Among 8 crystals that contain indium, the search is for one with a maximum zone-centre phonon frequency without LO shift of 362.84 cm⁻¹ within 20.00 cm⁻¹, using PET-OMAD-S calculations in UPET 0.3.1, one candidate at a time. Each candidate's mean atomic mass, known beforehand, appears in the table below.

\begin{tabular}{lrr}
\hline
candidate & structure & mean atomic mass (u) \\
\hline
Al2InBiP2 & Cm & 73.29 \\
ScAl2InN4 & Cm & 33.72 \\
Li6InAuS4 & R-3 & 40.14 \\
Na2InPb & F-43m & 92.00 \\
LiIn2CuSe4 & I-4 & 77.00 \\
In2Ag2Sn & Cm & 112.82 \\
GaIn4As5 & Imm2 & 90.36 \\
In3BP4 & R3m & 59.90 \\
\hline
\end{tabular}

For crystals that contain indium, earlier results point to a link: a higher mean atomic mass usually comes with a lower maximum zone-centre phonon frequency without LO shift. The search uses this as a guide.

Starting with GaIn4As5, the calculation gives 237.43 cm⁻¹. Since the result is below the target, the next candidate has a lower mean atomic mass. The choice is Al2InBiP2 (73.29 u), which gives 428.20 cm⁻¹. Drawing a straight line through the two latest results gives a mean atomic mass of about 79.14 u. Among the remaining crystals, LiIn2CuSe4 (77.00 u) is nearest, with a result of 363.00 cm⁻¹. Here the search stops, since this crystal meets the target within the tolerance.